### Finding a match for a given work function in films that contain hafnium

This memo tracks a search over 11 films that contain hafnium. Target work function: 4.115 eV, within 0.080 eV. Runs use PBE in VASP, one crystal at a time.

The table lists the mean nearest-neighbour distance for each candidate, from earlier calculations.

| candidate | crystal structure | film | mean nearest-neighbour distance (Å) |
|---|---|---|---|
| ZrHfTiN3(010) | Imm2 | 9.0 Å | 2.145 |
| HfCdAu2Sn2(11-20) | R3m | 6.9 Å | 2.807 |
| HfMoSi(100) | Pnma | 10.4 Å | 2.570 |
| HfTaSi(010) | Amm2 | 5.3 Å | 2.649 |
| HfTiSi3Ge(100) | C2 | 6.5 Å | 2.597 |
| Hf3TiCN3(110) | P4mm | 9.0 Å | 2.144 |
| HfPtSi(110) | half-Heusler | 6.5 Å | 2.546 |
| Zr2HfN3(110) | I4/mmm | 6.9 Å | 2.212 |
| Hf5Si4Sn6(0001) | – | 13 Å, Si at the surface | 2.792 |
| HfSi(11-20) | NiAs type | 13.1 Å | 2.669 |
| HfTa2O6(10-10) | P-3m1 | 12.6 Å | 2.017 |

The choice follows a trend seen in earlier results. For films that contain hafnium, those with a larger mean nearest-neighbour distance mostly have a larger work function.

Run 1 is HfSi(11-20). The work function comes out at 4.336 eV. The result is above target. We move to a smaller mean nearest-neighbour distance and pick HfTiSi3Ge(100) (2.597 Å). Result: 4.123 eV. HfTiSi3Ge(100) gives 4.123 eV. This is within tolerance. Done in two runs.